**Finding the biaxial strain in the (0001) plane that gives Sc2AlGaN4 (P3m1) a chosen volume per atom**

At which biaxial strain in the (0001) plane does the volume per atom of Sc2AlGaN4 (P3m1) reach 12.025 Å³, within 0.020 Å³? Calculations with PET-OMAD-S+D3(BJ) in UPET answer this. Calculations are available only at -3, -2, -1 and 0 %.

Starting at 0 %, the value is 12.241 Å³.

The value so far is too high. Since stretching a crystal usually gives it more volume, the next setting is −2 %, which gives 12.012 Å³.

That is close enough to 12.025 Å³. The search needed two runs in all.

Between the runs, exactly 12.025 Å³ corresponds to about −1.89 %.